Searching among crystals that contain selenium for a wanted effective hole mass

I tried to identify which of 9 crystals that contain selenium has an effective hole mass matching 0.15 mₑ within 0.02 mₑ. For this I ran revPBE calculations in GPAW, one candidate at a time. All structures were taken from an earlier relaxation with r2SCAN. The following table shows the band gap of the candidates, as known from earlier calculations.

```
candidate,band gap (eV)
Lu3AsSe3 (R3m),0.8
Zn3HgTe2Se2 (Cm),0.4
Zn3HgTe3Se (Cm),0.4
Zn3HgTeSe3 (Cm),0.5
CdPbSe2 (P-4m2),0.9
MgZnCd2Se4 (Imm2),1.2
MgCdSeS (Pmm2),1.7
Tl3AsSe3 (R3m),0.8
Y3BiSe2O4 (Amm2),1.8
```

My choice was guided by a trend in earlier results for crystals that contain selenium: those with a larger band gap mostly also have a larger effective hole mass.

The first candidate I calculated was MgCdSeS, and its effective hole mass came out as 0.42 mₑ. Since the result was above the target, I moved to a smaller band gap and tried CdPbSe2 (0.9 eV), which gave 0.72 mₑ. For CdPbSe2, the value went in the wrong direction, which shows that the band gap alone does not decide the result. I kept on with the search. Because the result was too high, I looked for a smaller band gap and chose Zn3HgTe2Se2 at 0.4 eV. I got 0.16 mₑ. That meets the target of 0.15 mₑ within the tolerance, so this is the crystal I wanted, found after three runs.